## Search for the strain along [010] under uniaxial stress that sets the band gap of Y4AsClO4 (P2/m)

For Y4AsClO4 (P2/m), the strain along [010] under uniaxial stress is sought at which the band gap equals 0.64 eV to within 0.01 eV. Each run uses LDA in CP2K 2026.2. The available settings are limited to -1, -0.5, 0, +0.5 and +1 %.

A first calculation at 0 % gives 0.73 eV.
The result is too high. With only one point the direction is unknown, so the next run is at -0.5 %, giving 0.69 eV.
A straight line through the two latest runs meets the target at roughly -1.12 %. The next run is therefore at -1 %, the nearest available setting, giving 0.64 eV.
This meets the target of 0.64 eV within the tolerance, and no further runs are needed.